The aim of this search is to find the pressure at which the density of Ta2O5 (I4/mmm) reaches 5.67 g/cm³, within 0.01 g/cm³. Each run is a PBE calculation in SIESTA. No run can be made at settings other than 0, 2, 4 and 6 GPa.

At 0 GPa, the first calculation gives 5.52 g/cm³. So far the value is too low. It is known that pressure raises the density, and this points to 2 GPa as the next setting. The run there returns 5.59 g/cm³. The last two results define a straight line that reaches the target at about 4.3 GPa. Since the closest setting available is 4 GPa, the next run uses it and gives 5.67 g/cm³. With this result inside the tolerance, the workflow stops, having used three runs in total.